### Finding the right pressure for a chosen lattice parameter a in Cd4CuAs3 (P-6m2)

At which pressure does the lattice parameter a of Cd4CuAs3 (P-6m2) reach 4.718 Å, give or take 0.003 Å? Calculations with PBEsol in VASP can answer that. Runs are possible at 0, 1.5, 3 and 6 GPa, and at no other settings.

To begin with, a run at 6 GPa gives 4.656 Å.

With the current value too low, we can use a simple physical fact. Pressure usually shortens the lattice parameters. Following this, the search moves to 1.5 GPa and obtains 4.698 Å.

The linear estimate from the last two runs is about -0.6 GPa. The nearest setting to that is 0 GPa, and the run there gives 4.718 Å.

That is close enough, and the search ends.